The question is which pressure gives ZnCu2PbSe4 (I-4) a volume per atom of 22.70 Å³, within a tolerance of 0.09 Å³. Each step is a calculation with PBEsol, carried out in VASP. Because runs can only be performed at 0, 2, 4 and 6 GPa, the question comes down to choosing among these settings.

At 0 GPa, the opening run comes out at 23.45 Å³. It is known that pressure lowers the volume per atom. Since the value found so far is too high, the search shifts accordingly to 2 GPa, where the result is 22.75 Å³. This result is close enough to the target of 22.70 Å³, and the search stops.